**On the biaxial strain in the (001) plane required for a given volume per atom in MgZnTe2 (P-4m2)**

At which biaxial strain in the (001) plane does the volume per atom of MgZnTe2 (P-4m2) reach 30.727 Å³, within 0.020 Å³? This was determined by PBEsol calculations in GPAW. Only the following settings can be computed: -0.5, 0, +0.5 and +1 %.

A first calculation at 0 % gives a value of 30.491 Å³. So far the value is too low. It is known that stretching a crystal usually gives it more volume. The search therefore continues with +1 %, and the result is 30.730 Å³. The tolerance is satisfied with this run, which concludes the search after two runs. If the results are interpolated, the exact value of 30.727 Å³ is expected at about +0.987 %.